Pressure as a route to a target volume per atom in SiGe2Pb3 (P3m1)

At which pressure does the volume per atom of SiGe2Pb3 (P3m1) reach 32.633 Å³, within 0.050 Å³? Calculations with PET-OMat-S in UPET answer this. A run can be set up at 0, 0.5, 1 and 1.5 GPa, but not at any other setting.

A first run at 0.5 GPa gives 32.272 Å³. So far the result is too low. It is known that pressure lowers the volume per atom. This points to 0 GPa as the next setting, which gives 32.624 Å³. This is within the tolerance, and the search ends after two runs.